The question is which of 10 crystals of the NiAs type has a lattice parameter a of 3.59 Å, within 0.03 Å. To answer it, the lattice parameter a is calculated with PBE in Quantum ESPRESSO, one candidate after the other. The known values of the mean atomic mass for all candidates are as follows.

```
candidate  mean atomic mass (u)
SiPb                        118
PdTe                        117
PtTe                        161
TaN                          97
LiCl                         21
CrSe                         65
FeSb                         89
GeTe                        100
GaBi                        139
NiTe                         93
```

The choice here is guided by earlier results for crystals of the NiAs type: a higher mean atomic mass mostly comes with a larger lattice parameter a. The search begins with PdTe. Its lattice parameter a is 4.23 Å. To bring the value down, the search moves to a lower mean atomic mass. With 89 u, FeSb is chosen, and it gives 4.05 Å. The result lies above the target. The next candidate therefore has a lower mean atomic mass: CrSe, at 65 u, which gives 3.78 Å. This is too high, so a crystal with a lower mean atomic mass is tried next: LiCl, whose mean atomic mass is 21 u. It gives 3.60 Å. That matches the target of 3.59 Å, so this is the crystal that was sought.